Which of 10 crystals that contain iridium has a density of 12.71 g/cm³, within 0.30 g/cm³? We calculate the density one candidate at a time with MACE-MPA-0 in MACE.

The following table gives the mean atomic mass, known in advance, for each candidate.

| candidate | mean atomic mass (u) |
|---|---|
| CoPdIr2Si8 (R-3m) | 64.54 |
| Co3Ir (Cmmm) | 92.25 |
| Pt4Ir (I4/m) | 194.51 |
| Ga3In5Ir4 (P-43m) | 129.35 |
| TaIrSi2 (Pmn2_1) | 107.33 |
| Ta6RhIr (Pm-3) | 172.60 |
| Pt5IrSiGe2 (Pm) | 149.00 |
| Ti3Ir (Pm-3n) | 83.96 |
| CuIr (R-3m) | 127.88 |
| TiIrAs (half-Heusler) | 105.00 |

We choose candidates using a trend from earlier results for crystals that contain iridium: where the mean atomic mass is higher, the density is mostly higher. For Pt4Ir, the first candidate, we get 21.05 g/cm³. Since the value is too high, we try TaIrSi2, which has a lower mean atomic mass (107.33 u). It gives 12.61 g/cm³. This crystal meets the target of 12.71 g/cm³, so the search ends after two runs.